Aim: find the strain along [001] under uniaxial stress at which the density of YSc2InN4 (I-4m2) reaches 6.100 g/cm³, within 0.004 g/cm³. Calculations with LDA in CP2K 2026.2 answer this. Only the settings -3, -2, -1 and 0 % can be computed.

First run at 0 %. Result: 6.013 g/cm³. The value is too low. We know that stretching a crystal usually lowers its density. So we move to −2 %. The result is 6.071 g/cm³. A straight line through the last two runs reaches the target at about −3.0 %. The nearest available setting is −3 %. It gives 6.099 g/cm³. This is within the tolerance. The search ends.